The volume per atom of ZnCdO2 (P3m1) as we varied the biaxial strain in the (0001) plane

We used UPET with PET-OMat-S+D3(BJ) to work out which biaxial strain in the (0001) plane gave ZnCdO2 (P3m1) a volume per atom of 14.039 Å³, allowing 0.020 Å³ either way. Only the settings -1.5, -0.75, 0, +0.75 and +1.5 % are admissible for the calculations.

To begin with we ran at 0 %, and the result was 14.280 Å³. Since stretching a crystal usually gives it more volume, and our value was too high, we went to −1.5 % next. It came out at 14.047 Å³. This was close enough to 14.039 Å³, so no further runs were needed.